For 12 crystals of space group Imm2, the effective electron mass is computed one by one with PBEsol using Quantum ESPRESSO, until a value of 0.341 mₑ within 0.030 mₑ is found. The table below lists the candidates together with their minimum direct gap, as obtained in earlier calculations.

| candidate | minimum direct gap (eV) |
|---|---|
| Al3Ga2As3P2 | 1.282 |
| BaCaHf2O6 | 4.173 |
| Mg7Se6S | 2.526 |
| YGaInN3 | 0.783 |
| SrTi2PbO6 | 2.210 |
| CaMgTi2O6 | 2.406 |
| Sn2Pb4P2O13 | 1.379 |
| MgZn4Se4S | 1.458 |
| AlGa2Sb3 | 0.449 |
| BaSrCdO3 | 0.796 |
| MgAl2Ga2CdO8 | 2.793 |
| Mg3Te2Se | 2.105 |

Among crystals of space group Imm2, those with a larger minimum direct gap have mostly been found to have a larger effective electron mass as well. The choice is guided accordingly.

Starting with YGaInN3, the result is 0.105 mₑ.

As the value lies below the target, MgZn4Se4S is selected, having a larger minimum direct gap of 1.458 eV. It gives 0.121 mₑ.

Too low a value calls for a larger minimum direct gap, and SrTi2PbO6, with 2.210 eV, is calculated next, yielding 0.685 mₑ.

By a straight line through the last two points, the target lies near a minimum direct gap of 1.751 eV. Mg3Te2Se, with 2.105 eV, comes closest and gives 0.175 mₑ.

On the basis of the results obtained and the rule by which the search was guided, the wanted crystal is expected to have a minimum direct gap between 2.105 eV and 2.210 eV. No untried candidate falls within this range, and the search is therefore closed without a match. The closest result, 0.175 mₑ, was obtained for Mg3Te2Se.